Screening crystals that contain tellurium for a chosen minimum direct gap

The aim is to find, among 8 crystals that contain tellurium, a crystal whose minimum direct gap is 0.6 eV to within 0.1 eV. Each candidate is calculated in turn with PBE0 using the unnamed code. The geometries used here come from an earlier relaxation with r2SCAN.

Below are the candidates together with their mean atomic mass, which is known already.

```
candidate           mean atomic mass (u)
Sc2GeTe2S2 (Imm2)                   68.8
GaInCu2Te4 (I-4)                   102.8
Sc2GeTe3Se (Imm2)                   89.2
In2TeS (Fmmm)                       97.3
Zn6Te3Se2S (P3m1)                   80.4
Cd6Te3Se2S (P3m1)                  103.9
GeBi2Te2S2 (I-4m2)                 115.7
GeBi2Te3Se (Imm2)                  136.1
```

Since earlier results for crystals that contain tellurium show that a higher mean atomic mass mostly comes with a smaller minimum direct gap, that relation is used to decide which candidate to try.

The first candidate is Sc2GeTe2S2, and its minimum direct gap comes out at 1.4 eV.

That is too high, so the next candidate should have a mean atomic mass that is higher: In2TeS, with 97.3 u. It gives 0.9 eV.

Following a linear estimate based on the last two results, a mean atomic mass near 114.4 u should hit the target. Among the candidates left, GeBi2Te2S2 (115.7 u) is nearest and gives 0.6 eV.

This is the one we were after, which ends the search after three runs.